This memo reports a search among 10 crystals that contain hafnium for one with a formation energy of −0.41 eV/atom, to within 0.08 eV/atom. Candidates are calculated one after another with PBEsol using VASP.

Known values of the volume per atom, from earlier calculations, are as follows.

| candidate | structure | volume per atom (Å³) |
|---|---|---|
| Na2HfVO4 | P4/mmm | 10.2 |
| HfW3C2N2 | Pmm2 | 10.6 |
| Hf2VNi | P4/mmm | 16.1 |
| Hf2Al3Cu | Cm | 16.6 |
| HfTi5C2N2 | C2 | 11.8 |
| HfW3O8 | P2/m | 11.4 |
| HfNbPb2O6 | P4/mmm | 13.5 |
| HfWB | P3m1 | 14.4 |
| HfNiPb5 | P4/mmm | 24.8 |
| Zr4Hf2CN5 | C2/m | 11.8 |

Guided by earlier results for crystals that contain hafnium, where a larger volume per atom mostly came with a higher formation energy, the search picks candidates accordingly.

First up is HfNbPb2O6, at −2.35 eV/atom. Too low. Moving to a larger volume per atom, the next candidate is HfNiPb5 (24.8 Å³), which gives 0.22 eV/atom. With the result too high, the search moves to Hf2Al3Cu, whose volume per atom is 16.6 Å³, a smaller value. It yields −0.40 eV/atom. Target of −0.41 eV/atom met. This crystal is the one the search was after.